Which of 11 films that contain selenium has an electron affinity of 2.0 eV, within 0.1 eV? The electron affinity is calculated for one candidate at a time with HSE06@PBE in GPAW 26.7.0. The crystal structures had been relaxed with PBE before these calculations. Earlier calculations give the band gap of each candidate, as listed below.

<table>
<tr><th>candidate</th><th>crystal structure</th><th>film</th><th>band gap (eV)</th></tr>
<tr><td>CaSe(001)</td><td>rock salt</td><td>8.9 Å</td><td>3.4</td></tr>
<tr><td>Zn6Cd2SeS7(11-20)</td><td>–</td><td>8 Å, Se at the surface</td><td>3.2</td></tr>
<tr><td>Cd3TeSe2(110)</td><td>–</td><td>13 Å, Te at the surface</td><td>1.5</td></tr>
<tr><td>Ga2Se3(010)</td><td>Cc</td><td>6.0 Å</td><td>2.3</td></tr>
<tr><td>NaBiSeS(11-20)</td><td>R3m</td><td>4.1 Å</td><td>2.9</td></tr>
<tr><td>In2Se3(100)</td><td>Imm2</td><td>6.2 Å</td><td>2.3</td></tr>
<tr><td>ZnCd2Se2S(010)</td><td>Cm</td><td>4.2 Å</td><td>3.0</td></tr>
<tr><td>RbLuSe2(11-20)</td><td>R-3m</td><td>6.2 Å</td><td>2.5</td></tr>
<tr><td>BaAg2SnSe4(010)</td><td>I222</td><td>3.9 Å</td><td>2.7</td></tr>
<tr><td>GaPSe4(100)</td><td>I-4</td><td>9.0 Å</td><td>2.1</td></tr>
<tr><td>Bi2SeO2(101)</td><td>I4/mmm</td><td>3.7 Å</td><td>2.4</td></tr>
</table>

Earlier results for films that contain selenium show that those with a larger band gap mostly have a smaller electron affinity. This guides the choice of the next candidate. Starting with RbLuSe2(11-20), the electron affinity comes out at 2.2 eV. Too high, so NaBiSeS(11-20) is tried next, with a larger band gap of 2.9 eV. Its result is 2.6 eV. The result for NaBiSeS(11-20) does not follow the rule of thumb and lies further from the target. Other factors besides the band gap play a part, and the search goes on. To bring the value down, a crystal with a larger band gap is chosen: CaSe(001), at 3.4 eV. It gives 1.9 eV. That matches the target of 2.0 eV, and the search stops with this crystal.